### Matching a required maximum zone-centre phonon frequency without LO shift within a set of crystals of three elements

The question is which of 13 crystals of three elements has a maximum zone-centre phonon frequency without LO shift of 151.59 cm⁻¹, within 30.00 cm⁻¹. The maximum zone-centre phonon frequency without LO shift is calculated for one candidate at a time with PBEsol in VASP. From earlier calculations, mean nearest-neighbour distance is available for every candidate and is given in the table below.

| candidate | mean nearest-neighbour distance (Å) |
|---|---|
| ZrHf3O8 (Cmmm) | 2.174 |
| LiAlH4 (P-43m) | 1.665 |
| Sc2Si2O7 (Fd-3m) | 1.845 |
| CdHg3S4 (P3m1) | 2.542 |
| MgGa2O4 (spinel) | 1.981 |
| SrMg2Bi2 (P-3m1) | 3.025 |
| Sc2AgAu (Heusler) | 2.915 |
| Gd2TeO2 (I4/mmm) | 2.490 |
| MgNiF4 (Cmmm) | 1.989 |
| Zr2CuPt (P4/mmm) | 2.823 |
| TiAl2Ru (F-43m) | 2.639 |
| AgAu2Sn (P-6m2) | 2.752 |
| Rb2HgO2 (I4/mmm) | 2.287 |

Earlier results for crystals of three elements indicate that those with a larger mean nearest-neighbour distance mostly have a lower maximum zone-centre phonon frequency without LO shift, and the choice was guided by this.

MgNiF4 was calculated first and gives 518.84 cm⁻¹. Too high a value is obtained, so the search moves to a larger mean nearest-neighbour distance. Rb2HgO2, at 2.287 Å, gives 613.59 cm⁻¹. The result for Rb2HgO2 moved away from the target, against the rule of thumb, so mean nearest-neighbour distance is evidently not all that matters. The search is continued. To bring the result down, AgAu2Sn was tried, having a larger mean nearest-neighbour distance of 2.752 Å. It gives 166.39 cm⁻¹. With the target of 151.59 cm⁻¹ matched within tolerance, the search ends at this crystal after three runs.